Locating a required density among crystals of space group Imm2 that contain nitrogen

Among 8 crystals of space group Imm2 that contain nitrogen, one is sought whose density lies within 0.100 g/cm³ of 3.548 g/cm³. Each candidate is calculated in turn with PBE in the unnamed plane-wave code. For each candidate the mean atomic mass is known in advance. The table gives these values.

```
candidate  mean atomic mass (u)
Mg2GeN3                      27
PN                           22
AlGa2N3                      35
ZnSn2N3                      57
GeN                          43
RhN                          58
AlN                          20
Al2InN3                      35
```

For crystals of space group Imm2 that contain nitrogen, previous results show that the density is mostly higher where the mean atomic mass is higher. The next candidate is chosen with this in mind.

1. The search starts with GeN, which gives 4.723 g/cm³.
2. The result exceeds the target. The next candidate therefore has a lower mean atomic mass: AlGa2N3 (35 u), which gives 5.066 g/cm³.
3. Against the rule of thumb, AlGa2N3 lies further from the target than before. The mean atomic mass evidently does not decide the matter alone, and the search goes on. Since the value lies above the target, PN is chosen for its lower mean atomic mass of 22 u. Its result is 2.135 g/cm³.
4. A straight line through the last two results puts the target at a mean atomic mass of about 28 u. Of the remaining candidates, Mg2GeN3 (27 u) comes nearest, and it gives 3.605 g/cm³.

That identifies the crystal in question, and the search stops here.